The search covers 10 crystals of three elements. Target: a Young's modulus of 470 GPa, within 10 GPa. Each candidate is calculated in turn, with SevenNet-l3i5 in SevenNet.

Known values of the volume per atom, from earlier calculations, are as follows:

\begin{tabular}{lr}
\hline
candidate & volume per atom (Å³) \\
\hline
V12AlSn3 (Fm-3) & 14.983 \\
ZnCoTe2 (P-3m1) & 20.138 \\
MgSb2O6 (C2/m) & 12.884 \\
BaPt2Se3 (P4\_12\_12) & 27.715 \\
TiTaC2 (P4/mmm) & 10.765 \\
In3AsP2 (P3m1) & 27.452 \\
MoSiC2 (P6\_3mc) & 11.537 \\
Ta2Co9W (P-3m1) & 11.873 \\
CdAuSn2 (P-6m2) & 25.642 \\
Si2GeSn5 (Cm) & 29.914 \\
\hline
\end{tabular}

Among crystals of three elements, a larger volume per atom mostly goes with a lower Young's modulus. Earlier results show this. The choice of candidate follows it. The first candidate is ZnCoTe2. Its Young's modulus comes out at 64 GPa. The value lies below the target. A candidate with a smaller volume per atom is needed. TiTaC2, at 10.765 Å³, gives 467 GPa. This is the crystal sought. The search ends.